Searching crystals that contain fluorine for a chosen band gap

This search runs through 8 crystals that contain fluorine, one optB88-vdW calculation in VASP 6.6.1 at a time, until a band gap of 1.258 eV, within 0.300 eV, turns up. Each candidate's mean nearest-neighbour distance comes from earlier calculations and appears in the table below.

```
candidate                 mean nearest-neighbour distance (Å)
LuYF6 (P2/m)                                             2.21
ScAgF4 (R-3m)                                            2.16
LuAgF4 (R-3m)                                            2.23
KMnF3 (cubic perovskite)                                 2.27
LaLuF6 (P2/m)                                            2.26
BaGaGeF (P4/nmm)                                         2.66
KMgF3 (cubic perovskite)                                 2.16
BaAlGeF (P4/nmm)                                         2.64
```

In earlier results for crystals that contain fluorine, candidates whose mean nearest-neighbour distance is larger mostly have a band gap that is smaller. This guides which one the search tries.

The first candidate is ScAgF4, and its band gap comes out at 2.422 eV.

To bring the value down, we try LaLuF6, with a mean nearest-neighbour distance of 2.26 Å, which is larger. It returns 6.412 eV.

Here the rule of thumb fails: LaLuF6 lands further from the target, and the mean nearest-neighbour distance proves only a rough guide. The search continues. Since the value lies above the target, we choose BaAlGeF for its larger mean nearest-neighbour distance, 2.64 Å. Its result is 0.000 eV.

That is too low, so we pick a crystal with a smaller mean nearest-neighbour distance: KMnF3, with 2.27 Å. It gives 1.410 eV.

This is the crystal the search is after, found after four runs.